The question addressed is at which strain along [010] under uniaxial stress the volume per atom of ZrHf2TiS8 (P2/m) comes to 21.244 Å³, within 0.030 Å³. It is answered with PBE+D3(BJ) calculations in the unnamed code. Only the settings 0, +1.5, +3 and +4.5 % are available for runs.

The first run, at 0 %, gives 20.858 Å³. Because stretching a crystal usually gives it more volume, and the value so far is too low, the search was moved to +3 %. A value of 21.254 Å³ was found.

At +3 %, the value of 21.254 Å³ lies within the tolerance of the target, and the search is ended after two runs. Exactly 21.244 Å³ is estimated, by interpolation, to be reached at about +2.92 %.